The question here concerns Si (P6_3/mmc): for what strain along [0001] under uniaxial stress is its volume per atom equal to 20.34 Å³, within 0.02 Å³? I address it with PBEsol, as implemented in Quantum ESPRESSO 7.5. The available data are limited to the settings 0, +0.8, +1.6 and +2.4 %.

A first calculation at 0 % yields 20.01 Å³.
It is known that stretching a crystal usually gives it more volume. With the current value too low, this points me towards +1.6 %, where the result is 20.23 Å³.
Drawing a straight line through the two most recent points, I expect the target at about +2.40 %. The nearest setting I can use is +2.4 %, giving 20.34 Å³.
With this result inside the tolerance, no further runs are needed. The search took three runs.

Every run mentioned above is listed in the next table, in the sequence in which I carried them out.

```
strain (%),volume per atom (Å³)
0,20.01
1.6,20.23
2.4,20.34
```